### Crystals with the cubic perovskite structure: selection by maximum zone-centre phonon frequency without LO shift

Which of 8 crystals with the cubic perovskite structure has a maximum zone-centre phonon frequency without LO shift of 483 cm⁻¹, within 10 cm⁻¹? To answer this, the maximum zone-centre phonon frequency without LO shift is calculated for one candidate at a time with MACE-MPA-0 in MACE.

Known from earlier calculations, the bulk modulus of the candidates is as follows.

| candidate | bulk modulus (GPa) |
|---|---|
| HfPbO3 | 172.4 |
| MgPbO3 | 126.6 |
| CdPbO3 | 96.8 |
| SrPbO3 | 111.3 |
| SrHfS3 | 74.2 |
| NaMnF3 | 62.5 |
| ZrCdO3 | 158.4 |
| CsSnCl3 | 22.0 |

For crystals with the cubic perovskite structure, earlier results indicate that the maximum zone-centre phonon frequency without LO shift is mostly higher where the bulk modulus is higher. This trend guides the choice.

First in line is CdPbO3. Its calculated maximum zone-centre phonon frequency without LO shift is 712 cm⁻¹. Because the last result is too high, CsSnCl3 is chosen next for its lower bulk modulus, 22.0 GPa. It yields 74 cm⁻¹. A straight line through the last two results places the target at a bulk modulus of about 70.0 GPa. Of the remaining candidates, SrHfS3 comes closest (74.2 GPa), and it gives 343 cm⁻¹. The search ended without a match. Based on the results gathered and the rule that guided the search, the wanted crystal was expected to have a bulk modulus between 74.2 GPa and 96.8 GPa, yet none of the untried candidates fell within that range. The closest result was that of SrHfS3, at 343 cm⁻¹.